The question: at which biaxial strain in the (001) plane does the strain normal to the plane of GeO2 (rutile) reach 0.660 %, within 0.100 %? We answer it with rev-vdW-DF2 calculations in VASP. Only -2, -1, +1 and +2 % can be used as settings.

The first run is at +2 %. It gives -1.164 %. The current result is too low. We know that a crystal that is stretched in a plane usually gets thinner across it. So we move to -1 %. The result there is 0.663 %. This meets the target of 0.660 %. The search took two runs.